A survey of crystals of two elements for a prescribed effective hole mass

Which of 10 crystals of two elements has an effective hole mass of 1.16 mₑ, to within 0.06 mₑ? To answer this, the effective hole mass is calculated with r2SCAN+D3(BJ) in GPAW for one candidate at a time.

Earlier calculations provide the band gap for every candidate, as given in the following table.

| candidate | band gap (eV) |
|---|---|
| MgCl2 (R-3m) | 6.4 |
| As2S3 (P2_1/c) | 2.1 |
| CaF2 (fluorite) | 8.1 |
| SnS2 (P6_3mc) | 1.6 |
| AlSe (P-6m2) | 1.6 |
| SrS (rock salt) | 2.9 |
| Be2C (antifluorite) | 1.5 |
| AsCl3 (P2_12_12_1) | 4.1 |
| RbBr (rock salt) | 5.0 |
| GaS (P-6m2) | 1.9 |

For crystals of two elements, earlier results suggest that a larger band gap usually accompanies a larger effective hole mass, and the candidates are chosen with this in mind.

The first calculation, for MgCl2, gives an effective hole mass of 1.25 mₑ. This result is too high, so a crystal with a smaller band gap is taken next: RbBr, with a band gap of 5.0 eV. It gives 1.46 mₑ. Against the expected tendency, RbBr lies further from the target than before. The band gap evidently does not determine the outcome on its own, and the search proceeds. To lower the result, the search moves to a smaller band gap, selecting AsCl3 (4.1 eV). The value obtained is 3.41 mₑ. The outcome for AsCl3 runs against the guiding tendency and takes the value further from the target. The band gap is therefore an imperfect guide, and the search goes on. Since the value exceeds the target, the next candidate should have a smaller band gap. The choice falls on Be2C (1.5 eV), which gives 0.29 mₑ. The last two results, joined by a straight line, point to a band gap of about 2.2 eV. This is best matched among the remaining candidates by As2S3 (2.1 eV), for which the value is 1.13 mₑ. With this value, the crystal meets the target of 1.16 mₑ and the search is complete after five runs.